The question is which of 14 crystals of space group Fmm2 has a maximum atomic spin moment of 1.542 μB, within 0.070 μB. The maximum atomic spin moment is calculated for one candidate at a time with PBEsol in VASP. Earlier calculations already give the mean nearest-neighbour distance for every candidate, as listed here:

| candidate | mean nearest-neighbour distance (Å) |
|---|---|
| FeCoPd2B2 | 2.2305 |
| Co3PdB2 | 2.1428 |
| CoCu2SnSe4 | 2.3701 |
| MnFe4Ni8PdPt2 | 2.4873 |
| MnFe3B2 | 2.1103 |
| MnCoNi2B2 | 2.1038 |
| FeCoPt2B2 | 2.2412 |
| Li2NiSiO4 | 1.7570 |
| LuVIn | 2.8941 |
| MnFeCo | 2.4018 |
| CoNi2PtB2 | 2.1459 |
| Fe3Ni4Ir2 | 2.4743 |
| CoCu2SnS4 | 2.2510 |
| Fe3CoNi | 2.4107 |

Among crystals of space group Fmm2, earlier results indicate that a larger mean nearest-neighbour distance usually goes with a larger maximum atomic spin moment. That trend is used to guide the search.

1. Starting with CoCu2SnS4, the calculation gives 1.844 μB.
2. The result is too high, so a crystal whose mean nearest-neighbour distance is smaller comes next. That is MnFe3B2 (2.1103 Å), which gives 1.633 μB.
3. Following a linear estimate based on the last two results, a mean nearest-neighbour distance near 2.0496 Å should hit the target. Among the candidates left, MnCoNi2B2 (2.1038 Å) is nearest and gives 1.773 μB.
4. For MnCoNi2B2 the value went the wrong way despite the rule of thumb, which shows that the mean nearest-neighbour distance alone does not decide the outcome. Even so, the search goes on. Being too high, this calls for a candidate with a mean nearest-neighbour distance that is smaller. Li2NiSiO4, at 1.7570 Å, gives 1.523 μB.

That matches the target of 1.542 μB, and the search ends after four runs.